The question here is which pressure brings the change in volume per atom of HgSiN2 (P3m1) to -5.3 % within 0.3 %. It is answered with PBE calculations in the unnamed plane-wave code. The choice is limited to 2.5, 5, 7.5 and 10 GPa, because runs were possible only at these settings.

At 2.5 GPa, the first calculation gives -1.8 %. With the first run at the limit of the range and its value too high, only the settings on the far side were left to try. 7.5 GPa came next and gave -4.8 %. Going in the same direction, the next run is at 10 GPa, since the last step was not large enough. The result is -6.2 %. The search ended without a match. Between the adjacent settings 7.5 GPa and 10 GPa the result passes -5.3 %, but neither setting is within the tolerance. The best is 7.5 GPa, with -4.8 %, and a straight line between the two points reaches the target at about 8.4 GPa.

The complete set of runs, in the order in which they were made, is shown in the table below.

```
pressure (GPa)  change in volume (%)
2.5                             -1.8
7.5                             -4.8
10                              -6.2
```